## The mean nearest-neighbour distance of MnCdCl4 (single layer) as a function of share of Cl replaced by Br

For MnCdCl4 (single layer), we search for the share of Cl replaced by Br that gives a mean nearest-neighbour distance of 2.61 Å within 0.01 Å. The runs use PBEsol in VASP 6.6.1. Calculations are available only at 0, 25, 50, 75 and 100 %.

We start at 75 %. This gives 2.63 Å.

The result is too high. To find the direction, we run at 25 % and obtain 2.57 Å.

A straight line through the last two points meets the target near 58 %. We take 50 %, the nearest setting, which gives 2.60 Å.

This value is close enough to 2.61 Å. The search is complete after three runs.